The aim is to find, by calculation with PBEsol in FLEUR MaX-R8.1, the strain along [001] under uniaxial stress for which the band gap of InAlSb2 (P-4m2) equals 0.508 eV within 0.006 eV. Calculations are available at 0, +0.8, +1.6 and +2.4 % and at no other settings.

A first calculation is made at 0 % and returns 0.540 eV. Too high a value from the first run, made at the end of the available range, leaves only one direction open. The next run therefore uses +1.6 % and gives 0.469 eV.

The linear estimate from the last two runs is about +0.72 %, and the nearest available setting, +0.8 %, yields 0.505 eV. Since this falls within the tolerance, the search is complete.